At what pressure does the minimum direct gap of Mg2SeS (P3m1) reach 2.763 eV, within 0.010 eV? To be settled by PBEsol calculations in SIESTA. Calculations are limited to the settings 0, 1, 2 and 4 GPa.

Began at 1 GPa and got 2.860 eV.

Since the value is too high and one run cannot show the trend, a run at 4 GPa follows. It gives 3.065 eV.

From a linear estimate the target lies at about -0.4 GPa. The run at 0 GPa, as near as is available, gives 2.768 eV.

That meets the target of 2.763 eV within tolerance. No further runs needed.